**Dependence of the volume per atom of Si5SnC6 (P3m1) on biaxial strain in the (10-10) plane**

The aim is to find the biaxial strain in the (10-10) plane at which the volume per atom of Si5SnC6 (P3m1) reaches 11.04 Å³, within 0.03 Å³. Calculations with MACE-MPA-0 in MACE are used to answer this. Because the runs were restricted to -3.6, -2.4, -1.2 and 0 %, intermediate settings are not considered here.

At 0 %, the initial calculation yields 11.44 Å³. It is known that stretching a crystal usually gives it more volume. With the current value too high, the search therefore continues at -2.4 %, where the result is 11.04 Å³. This lies within the tolerance, and the search ends.